Among 10 crystals of space group P31m, we want one with a lattice parameter c of 7.4591 Å, accepting a deviation of up to 0.0300 Å. The candidates are run one by one with AM05 in SIESTA.

Below is the mean atomic mass of each candidate, which is available before any of the new calculations.

| candidate | mean atomic mass (u) |
|---|---|
| Zn3Hg3TeSe2S3 | 98.3 |
| Hg3Pb3TeSe2S3 | 133.8 |
| Al5InSb6 | 81.7 |
| Zn6Te3Se2S | 80.4 |
| Mg3Zn3Te5Se | 82.2 |
| Cd3Hg3TeSe2S3 | 110.1 |
| ScAl2In3N6 | 44.0 |
| Zn5CdTe6 | 100.4 |
| Mg3Zn3TeSe5 | 66.0 |
| ZnCd5Te6 | 116.1 |

We let earlier results guide the search. For crystals of space group P31m, those with a higher mean atomic mass have mostly shown a larger lattice parameter c. For the first candidate, Mg3Zn3Te5Se, the result is 7.2104 Å. That is too low, so the next candidate should have a higher mean atomic mass. We chose Zn3Hg3TeSe2S3, whose mean atomic mass is 98.3 u, and it gives 6.6459 Å. Here the rule of thumb fails. Zn3Hg3TeSe2S3 moves away from the target, so more than the mean atomic mass matters. Since the value is too low, we picked ZnCd5Te6, which has a higher mean atomic mass of 116.1 u. The result is 7.4722 Å. With this value inside the tolerance, the search is complete and this crystal is the answer.